Finding the biaxial strain in the (001) plane that gives Ni4SiGe3 (Pm) a chosen mean nearest-neighbour distance

Here we look for the biaxial strain in the (001) plane at which the mean nearest-neighbour distance of Ni4SiGe3 (Pm) equals 2.3068 Å, within 0.0010 Å, based on PET-OMAD-S calculations in UPET. Runs are available only at the following settings: -1, 0, +1 and +2 %.

The first run, at 0 %, gives 2.3123 Å.

The value so far is too high. Since stretching a crystal usually moves its atoms apart, the next setting to try is -1 %, and it gives 2.3066 Å.

That is within the tolerance, so the search ends here.